Out of 11 chromium-doped crystals, we want the one with a change in volume per atom of -0.99 %, within 0.10 %. Candidates are calculated in turn with PET-OMat-S+D3(BJ), using UPET 0.3.1.

We already have the distance to the site's neighbours for all candidates from earlier calculations. Here they are.

| candidate | crystal structure | defect | mean distance to neighbours (Å) |
|---|---|---|---|
| MoS2 | P6_3/mmc | Cr-doped, cell of 24 atoms | 2.3133 |
| WMo3Se4S4 | P3m1 | Cr-doped, cell of 36 atoms | 2.4306 |
| Mn4Al11 | P-1 | Cr-doped, cell of 30 atoms | 2.6055 |
| SnSiO4 | Cmmm | Cr-doped, cell of 24 atoms | 1.9472 |
| WMo3Se6S2 | Cm | Cr-doped, cell of 24 atoms | 2.4032 |
| WMo3Se3S5 | Cm | Cr-doped, cell of 24 atoms | 2.3776 |
| WMoSe4 | P-6m2 | Cr-doped, −1.2% biaxial strain in the (0001) plane, cell of 24 atoms | 2.4411 |
| WSeS | P-6m2 | Cr-doped, cell of 36 atoms | 2.4418 |
| SnO2 | P4_2/mnm | Cr-doped, cell of 24 atoms | 1.9635 |
| CdS | zinc blende | Cr-doped, cell of 32 atoms | 2.3546 |
| ZnS | P6_3mc | Cr-doped, cell of 32 atoms | 2.3420 |

Among chromium-doped crystals, a larger distance to the site's neighbours has mostly gone with a larger change in volume per atom in earlier results. That guides which candidate we try.

Starting with Cr-doped MoS2, we get -1.34 %.

Too low, which points to a larger distance to the site's neighbours. Cr-doped WMo3Se3S5, at 2.3776 Å, gives -0.95 %.

That matches the target -0.99 % within the tolerance, so this is the crystal we wanted.